Calculations with LDA in CP2K 2026.2 determine the share of Se replaced by P that brings the lattice parameter a of TiSe2 (CdI2 type) to 3.4377 Å within 0.0040 Å. The available settings are limited to 0, 5.56, 12.5 and 25 %.

At 5.56 % the value is 3.4478 Å. Too high. One run does not show which way to go, so a second run at 0 %: 3.4520 Å. The last two runs, joined by a straight line, put the target near 18.9 %. At 25 %, the closest setting available: 3.3706 Å. The runs at 5.56 % and 25 % bracket the target. Next, 12.5 % between them, giving 3.4380 Å. The search is complete after four runs, as this result lies within tolerance.

Each run above, listed in sequence:

```json
[
  {"share replaced (%)": 5.56, "a (Å)": 3.4478},
  {"share replaced (%)": 0, "a (Å)": 3.4520},
  {"share replaced (%)": 25, "a (Å)": 3.3706},
  {"share replaced (%)": 12.5, "a (Å)": 3.4380}
]
```